Sought here is a crystal among 11 crystals that contain lanthanum with an elastic constant C44 of 64.3 GPa, within 3.0 GPa. Values come from SevenNet-0 in SevenNet, one candidate at a time.

Each candidate's formation energy, known from earlier calculations, is shown in the table.

| candidate | formation energy (eV/atom) |
|---|---|
| LaGdAs2O8 (I-4m2) | -2.391 |
| LaYTi2Se6 (Fm-3m) | -1.203 |
| LaLuSn6 (P4/mmm) | -0.479 |
| La2FeMoSi2 (P-4m2) | -0.582 |
| LaCe2O3 (P-3m1) | -2.900 |
| LaGa2BiO6 (P4/mmm) | -1.991 |
| LiLa3In4 (I4mm) | -0.496 |
| LaLuAl2O6 (P-3m1) | -3.214 |
| La2TiPbO6 (R-3) | -2.846 |
| LaLu2AlO6 (R3) | -3.360 |
| LaNbInC (P6_3mc) | -0.333 |

Earlier results for crystals that contain lanthanum show that those with a higher formation energy mostly have a lower elastic constant C44. This guides the choice.

For LiLa3In4, the first candidate, the elastic constant C44 is 8.4 GPa. Too low. Turning to a lower formation energy, the next candidate is La2TiPbO6 (-2.846 eV/atom), which gives 26.8 GPa. With the value too low, LaLuAl2O6 is tried next for its lower formation energy of -3.214 eV/atom. Result: 113.4 GPa. Linear estimate: a formation energy near -3.005 eV/atom. The closest remaining candidate is LaCe2O3 at -2.900 eV/atom, which yields 63.8 GPa. This is the crystal that was looked for. It meets 64.3 GPa, and the search needed four runs.